Finding a crystal of the required density of states near the Fermi level among crystals that contain titanium

This search goes through 12 crystals that contain titanium one at a time, calculating the density of states near the Fermi level with BLYP in SIESTA 5.4.2, until one reaches 0.425 states/eV per atom within 0.060 states/eV per atom. The mean nearest-neighbour distance of each candidate is known from earlier calculations:

```
candidate    structure  mean nearest-neighbour distance (Å)
TiAl2Cu            R3m                                 2.73
TiN          rock salt                                 2.15
SrTiNi2Sb2         R3m                                 2.59
Ti3Cu       Cu3Au type                                 2.84
TiAlNiCu         F-43m                                 2.61
TiRu         CsCl type                                 2.71
HfTi3           P4/mmm                                 2.95
TiHClO            Pmm2                                 1.70
ZrTiW2C4          C2/m                                 2.19
TiAl            P4/mmm                                 2.85
Sr2TiNbO6       P4/mmm                                 2.19
Ti3Ag       Cu3Au type                                 2.93
```

As a guide: in earlier results for crystals that contain titanium, a larger mean nearest-neighbour distance usually came with a higher density of states near the Fermi level. First up is Ti3Cu, which gives 1.717 states/eV per atom. As the result is above the target, the next candidate should have a smaller mean nearest-neighbour distance. TiN, at 2.15 Å, comes out at 0.459 states/eV per atom. That is the one. Two runs in all.